Among 12 crystals that contain aluminium, we look for one with an effective hole mass of 0.256 mₑ, to within 0.040 mₑ. Each candidate is calculated in turn with r2SCAN, using VASP 6.6.1. For the structures themselves we relied on a previous relaxation with PBE. From earlier calculations we already know the band gap of every candidate. They are collected here.

```json
[
  {"candidate": "YSc2Al2InN6", "structure": "C2", "band gap (eV)": 1.95},
  {"candidate": "AlInP2", "structure": "R3m", "band gap (eV)": 1.70},
  {"candidate": "Al2Ga2Sb3As", "structure": "Pm", "band gap (eV)": 0.43},
  {"candidate": "Al3GaInN5", "structure": "R3m", "band gap (eV)": 1.60},
  {"candidate": "AlGaS3", "structure": "R32", "band gap (eV)": 1.68},
  {"candidate": "BaZrAl2O6", "structure": "R32", "band gap (eV)": 3.51},
  {"candidate": "Al4Ga3As7", "structure": "R3m", "band gap (eV)": 1.22},
  {"candidate": "GaAlN2", "structure": "P-4m2", "band gap (eV)": 3.15},
  {"candidate": "Al12SbAs8P3", "structure": "Cm", "band gap (eV)": 1.68},
  {"candidate": "Al5AsP4", "structure": "R3m", "band gap (eV)": 1.64},
  {"candidate": "YAl2InN4", "structure": "P3m1", "band gap (eV)": 1.82},
  {"candidate": "AlGaO3", "structure": "R3c", "band gap (eV)": 4.33}
]
```

Among crystals that contain aluminium, a larger band gap has mostly gone with a larger effective hole mass in earlier results. We use this to decide which candidate to try.

1. Our first choice is Al2Ga2Sb3As. The result is 0.113 mₑ.
2. The value falls short, so we go to Al4Ga3As7, whose band gap of 1.22 eV is larger. We obtain 0.200 mₑ.
3. If we draw a straight line through the last two results, the target falls at a band gap of roughly 1.73 eV. The closest candidate left is AlInP2, at 1.70 eV, which yields 0.276 mₑ.

So this is the crystal in question, and no further candidates need to be checked.